### Screening crystals of space group R3m for a target minimum direct gap

The question was which of 12 crystals of space group R3m had a minimum direct gap of 1.4 eV, within 0.1 eV. The minimum direct gap was calculated with GLLB-SC in GPAW 26.7.0, one candidate at a time. The calculations started from structures that had already been relaxed with r2SCAN. Before the search, the mean atomic mass of every candidate was available. These values are listed in the table that follows.

```
candidate  mean atomic mass (u)
WSiSn2O8                   48.1
ZnCdTeSe                   96.1
BaPH                       56.4
HfSiC2                     57.6
TiSiC2                     25.0
GaAlAs2                    61.6
ScAlN2                     25.0
GaBAs2                     57.6
MgHgTe2                   120.0
ZnCdTe2                   108.2
ZnHgS2                     82.5
ZrSiC2                     35.8
```

Earlier results for crystals of space group R3m had shown that those with a higher mean atomic mass mostly had a smaller minimum direct gap, and this guided the choice.

A first calculation, for MgHgTe2, gave a minimum direct gap of 0.8 eV. This was too low, so a crystal with a lower mean atomic mass was taken next: ZnCdTe2, whose mean atomic mass was 108.2 u. It gave 1.3 eV. It was thus the crystal that had been looked for, with a result matching the target of 1.4 eV.